Question: which of the 11 crystals of space group F-43m reaches a band gap of 1.85 eV, within 0.20 eV? It is answered by calculating one candidate at a time with HSE06 in the unnamed code. The crystal structures were relaxed beforehand with another method, PBEsol. Known in advance is the mean atomic mass of every candidate:

```
candidate  mean atomic mass (u)
SnSiO4                    35.13
TiNi4SnO8                 37.81
KEuHfNbO6                 55.84
SnTeS                     92.79
KEuHfWO6                  64.94
MnAlFeNi                  49.11
TiNi4GeO8                 34.52
PtTeS                    118.25
Cu8SeSO2                  54.28
TiNi4SiO8                 31.34
KEuHfCrO6                 51.75
```

Among crystals of space group F-43m, a higher mean atomic mass has mostly gone with a smaller band gap in earlier results, so the search uses this as a guide.

Candidate one, SnSiO4, has a band gap of 4.85 eV.

Above the target: a higher mean atomic mass is needed, and SnTeS, at 92.79 u, gives 0.00 eV.

By a linear estimate from the last two results, the target lies at a mean atomic mass near 70.80 u. Closest among the rest is KEuHfWO6, at 64.94 u, which gives 0.00 eV.

Below the target: a lower mean atomic mass is needed, and TiNi4SnO8, at 37.81 u, gives 2.76 eV.

A straight line through the last two results puts the target at a mean atomic mass of about 46.76 u. Of the crystals left, MnAlFeNi comes nearest (49.11 u) and gives 0.00 eV.

Result: no crystal found. From the results so far and the rule that guided the search, the wanted crystal should have a mean atomic mass between 37.81 u and 49.11 u, yet none of the untried candidates falls in that range. The closest result was that of TiNi4SnO8, with 2.76 eV.